Tuning the density of states near the Fermi level of Mn5Fe5Si2B4 (Cm) through the biaxial strain in the (001) plane

We now ask at which biaxial strain in the (001) plane the density of states near the Fermi level of Mn5Fe5Si2B4 (Cm) reaches 0.86 states/eV per atom, to within 0.01 states/eV per atom, and we answer this with calculations using PBEsol in the unnamed code. The calculations, however, can be carried out only at -3, -2, -1 and 0 %, so any answer has to come from among these settings.

The search opens with a run at −2 %, which gives 0.89 states/eV per atom.

The value is above the target, but from one run alone we cannot tell in which direction to go. A second run at 0 % gives 0.83 states/eV per atom.

A linear estimate from the last two runs places the target near −1.0 %. The nearest setting we can use is −1 %, and there the calculation gives 0.86 states/eV per atom.

Since this is within the tolerance of the target, the search ends at this point.